This section concerns the biaxial strain in the (0001) plane needed for the minimum direct gap of ScAuO2 (P6_3/mmc) to reach 2.047 eV, within a tolerance of 0.004 eV. I ran optB88-vdW calculations in VASP 6.6.1 at successive settings. Before these calculations, I had relaxed all structures with PBEsol. Calculations can be carried out only at the following settings: -1, -0.5, 0, +0.5 and +1 %.

My first run used 0 % and gave a value of 2.008 eV. The result is too low, but one point cannot show the direction of change, so I added a run at +1 %. This gave 2.047 eV. This is close enough to 2.047 eV to fall within the tolerance, so no further runs were needed.